The task: find the biaxial strain in the (110) plane at which the volume per atom of Li2FeNiO4 (I-4m2) comes to 8.19 Å³, within 0.02 Å³. The runs use PBEsol in VASP 6.6.1. Only a limited set of settings is available. It consists of -1.6, -0.8, 0, +0.8 and +1.6 %.

The first run, at 0 %, gives 8.15 Å³.

Our value is too low. Because stretching a crystal usually gives it more volume, the search moves toward +0.8 %. That run gives 8.24 Å³. At this point the search stops. Neither 0 % nor +0.8 % is within the tolerance, although 8.19 Å³ lies between their results. The two are neighbours. Closest is 0 %, with 8.15 Å³. Interpolating linearly gives about +0.36 % for the target.